We have 12 antimony-doped crystals. We want one with a change in volume per atom of 1.01 %, give or take 0.10 %. Each candidate is calculated in turn with PET-MAD-S 1.6+D3(BJ) in UPET. For each candidate, earlier calculations provide the distance to the site's neighbours. These values are collected below.

```
candidate   crystal structure                                                                defect  mean distance to neighbours (Å)
TiS2                CdI2 type                                            Sb-doped, cell of 27 atoms                            2.835
ZnCdHgTe3                  P1                                            Sb-doped, cell of 36 atoms                            2.643
Sn4Se3S5                 P3m1                                            Sb-doped, cell of 36 atoms                            2.625
Ga3InAs4                 P3m1                                            Sb-doped, cell of 48 atoms                            2.608
AlGa2InAs4                R3m                                            Sb-doped, cell of 32 atoms                            2.589
Si3SnC4                  P3m1                                            Sb-doped, cell of 32 atoms                            2.096
BiTe                    P-3m1                                            Sb-doped, cell of 36 atoms                            3.121
GaInSe2                   R3m                                            Sb-doped, cell of 28 atoms                            2.749
MoSeS                   P-6m2                                            Sb-doped, cell of 36 atoms                            2.771
YScPt2Bi2               P-4m2                                            Sb-doped, cell of 24 atoms                            2.723
Ag3PS4                 Pmn2_1                                            Sb-doped, cell of 32 atoms                            2.523
Mo2TeSe2S                P3m1  Sb-doped, +1.6% biaxial strain in the (0001) plane, cell of 24 atoms                            2.780
```

Earlier results on antimony-doped crystals help here. Where the distance to the site's neighbours is larger, the change in volume per atom is mostly smaller. The next candidate is chosen on this basis.

The search begins with Sb-doped AlGa2InAs4, which gives 1.53 %. Too high. The next choice is Sb-doped YScPt2Bi2, whose distance to the site's neighbours is larger, at 2.723 Å. Its result is -0.67 %. The linear estimate from the last two results is a distance to the site's neighbours of about 2.621 Å. Among the remaining candidates, Sb-doped Sn4Se3S5 is nearest, with 2.625 Å. The result is 0.02 %. The last result is too low. So the next candidate has a smaller distance to the site's neighbours: Sb-doped Ga3InAs4, at 2.608 Å. It gives 0.97 %. This is the crystal we were looking for. Its result matches the target, 1.01 %.